We search 12 films with (110) faces that contain gold for a work function of 4.182 eV within 0.040 eV. The work function of each candidate is calculated separately with PBEsol in Quantum ESPRESSO.

For each candidate, the mean nearest-neighbour distance has been calculated before. These values are summarised in the table that follows.

```
candidate        crystal structure                     film  mean nearest-neighbour distance (Å)
In2Au(110)            antifluorite                   11.6 Å                                 2.81
YAuPb(110)            half-Heusler                    7.1 Å                                 2.90
Mn2CoAu(110)                P4/mmm                    8.4 Å                                 2.49
TiAu2(110)                  I4/mmm                   12.1 Å                                 2.75
Au7Pd2(110)                      –  13 Å, Pd at the surface                                 2.74
MgZnAu2(110)                     –   9 Å, Zn at the surface                                 2.73
AuW(110)                 CsCl type                   13.6 Å                                 2.74
VZn2Au(110)                 P4/mmm                    5.8 Å                                 2.59
InAu(110)                        –  10 Å, Au at the surface                                 2.73
Ti2AuPt(110)                P4/mmm                    6.0 Å                                 2.69
Na11Au4Bi5(110)                  –  13 Å, Au at the surface                                 3.02
LaAu(110)                CsCl type                    5.3 Å                                 3.00
```

Among films with (110) faces that contain gold, a larger mean nearest-neighbour distance mostly goes with a smaller work function. This is known from earlier results. We use it to choose the next candidate.

Starting with In2Au(110), the result is 4.359 eV. Too high a result calls for a larger mean nearest-neighbour distance. The candidate LaAu(110), at 3.00 Å, gives 2.801 eV. Since the value is too low, YAuPb(110) is taken next for its smaller mean nearest-neighbour distance of 2.90 Å. The result is 4.094 eV. By the search rule and the results so far, the wanted crystal should have a mean nearest-neighbour distance from 2.81 Å to 2.90 Å. Among the untried candidates, none has a mean nearest-neighbour distance in this range. The search therefore ends here. The closest result is 4.094 eV, obtained for YAuPb(110).